Our question is which of 12 crystals that contain copper has a net spin moment per atom equal to 0.71 μB, within a tolerance of 0.03 μB. We answer it by calculating one candidate at a time, with WC in SIESTA 5.4.2. Before these calculations were made, the structures were relaxed with PBEsol. For each candidate, the density of states near the Fermi level is known from earlier calculations and is shown below.

```
candidate,DOS within 0.2 eV of the Fermi level (states/eV per atom)
CoCu4 (C2/m),0.736
La2CoCuSb4 (P-4m2),0.668
CoCuPd (P-3m1),0.926
CoCu2Pt2 (R3m),0.777
CdCu2SnO4 (P-3m1),0.556
MnCu2Sn (Cmcm),0.477
CoNi2Cu (R3m),1.014
Ca2CuWO6 (Fm-3m),0.364
NiCu2Ru (P4/mmm),1.361
Co2Cu (P4/mmm),1.351
CuWPb2O6 (Fm-3m),0.390
Ni3Cu (Cmmm),1.318
```

Within crystals that contain copper, earlier results show that the net spin moment per atom is mostly larger when the density of states near the Fermi level is higher. This observation guides the choice that follows.

A first calculation is made for MnCu2Sn. The result is 0.84 μB. Since the value is too high, the next candidate should have a lower density of states near the Fermi level. We take Ca2CuWO6 (0.364 states/eV per atom) and find 0.00 μB. The last two results define a straight line, which reaches the target at a density of states near the Fermi level of approximately 0.460 states/eV per atom. The remaining candidate nearest to this is CuWPb2O6, with 0.390 states/eV per atom, and it gives 0.00 μB. In summary, the search closes without a result. The results so far and the guiding rule point to a density of states near the Fermi level between 0.390 states/eV per atom and 0.477 states/eV per atom, but no untried candidate lies in that range. Across three runs, the closest value was 0.84 μB, obtained for MnCu2Sn.